Picking a crystal with a given density from crystals of space group R3m

This search goes through 15 crystals of space group R3m to find one with a density of 10.30 g/cm³, within 0.20 g/cm³. The density is calculated for one candidate at a time, using BLYP in SIESTA.

The mean atomic mass is already known for every candidate, as listed below.

| candidate | mean atomic mass (u) |
|---|---|
| SrTiNi2Sb2 | 83 |
| PbTiO3 | 61 |
| TiAl2Ag | 52 |
| ZnPbSeS | 96 |
| Zr4SeS7 | 56 |
| ScTaPd2Sn2 | 113 |
| SrZrNi2Sb2 | 90 |
| MgSiN2 | 20 |
| ScTaPd2Ge2 | 97 |
| K2TaNbO6 | 45 |
| ScTaPd2Pb2 | 142 |
| ZrTiPb2O6 | 65 |
| Al4AsP3 | 34 |
| TiAl2Cu | 41 |
| KNbO3 | 36 |

Among crystals of space group R3m, a higher mean atomic mass has mostly gone together with a higher density in earlier results, which helps guide the choice here.

1. Our first calculation is for TiAl2Cu. The result is 4.28 g/cm³.
2. Since that falls short, we go for a higher mean atomic mass. ScTaPd2Pb2, with a mean atomic mass of 142 u, gives 10.19 g/cm³.

So this crystal matches within the tolerance, and the search stops here.